Data for crystals that contain magnesium: locating a given formation energy

Which of 11 crystals that contain magnesium has a formation energy of -1.669 eV/atom, within 0.070 eV/atom? To answer this, the formation energy is calculated for one candidate at a time with PBEsol in GPAW.

The following table lists the mean nearest-neighbour distance of the candidates, drawn from calculations carried out earlier.

```
candidate	mean nearest-neighbour distance (Å)
MgGeO2 (Pm)	1.9157
Mg2ZnCdSO3 (Pm)	2.0366
MgZn (Amm2)	2.6797
MgSnAs2 (I-42d)	2.6142
MgHgS2 (R-3m)	2.3839
MgGeTeSe (P4/mmm)	2.8365
MgTiS3 (Cm)	2.3717
MgGeO3 (Cm)	1.8391
MgHgTeSe (Pmm2)	2.6621
Mg2Cd2SeS3 (P3m1)	2.4937
MgGaHC (P4/mmm)	2.1916
```

The choice is guided by earlier results for crystals that contain magnesium: within that group, those with a larger mean nearest-neighbour distance mostly show a higher formation energy.

First, MgGaHC is calculated, giving a formation energy of 0.396 eV/atom. Since the result exceeds the target, MgGeO2 is chosen next for its smaller mean nearest-neighbour distance of 1.9157 Å. Its value is -1.762 eV/atom. Too low, so the search moves to a larger mean nearest-neighbour distance. Mg2ZnCdSO3, at 2.0366 Å, yields -1.692 eV/atom. This is the crystal sought, as its value is close enough to -1.669 eV/atom.